Here it is shown how one of 10 films that contain silicon can be found with a minimum direct gap within 0.09 eV of 2.20 eV. Each calculation is made with PBE in Quantum ESPRESSO and covers a single candidate.

Earlier calculations have provided the mean nearest-neighbour distance of all candidates. They are collected in the following table.

| candidate | crystal structure | film | mean nearest-neighbour distance (Å) |
|---|---|---|---|
| TiSiO4(100) | Pmn2_1 | 8.5 Å | 1.738 |
| Si2GeN4(010) | P2_1/m | 6.0 Å | 1.698 |
| Si5Ge2C(100) | I-4 | 10.5 Å | 2.130 |
| SnSiO4(110) | I4_1/amd | 4.6 Å | 1.749 |
| CdSiO3(100) | C2/m | 20.2 Å | 1.760 |
| TiSiC2(11-20) | P6_3mc | 8.0 Å | 1.888 |
| Ge2SiN4(010) | P2_1/m | 6.1 Å | 1.735 |
| MgSiO3(100) | C2/m | 10.4 Å | 1.785 |
| Si4SO7(110) | – | 12 Å, S at the surface | 1.650 |
| SiO2(001) | – | 9 Å, O at the surface | 1.596 |

From earlier results it is known that, for films that contain silicon, the minimum direct gap is mostly smaller when the mean nearest-neighbour distance is larger. This rule, which is limited to films that contain silicon, is followed here.

1. A value of 2.05 eV is obtained for CdSiO3(100), the first candidate.
2. The result lies below the target. For this reason TiSiO4(100) is taken next, as its mean nearest-neighbour distance is smaller (1.738 Å). A value of 2.19 eV is obtained.

The crystal that was sought has thus been found.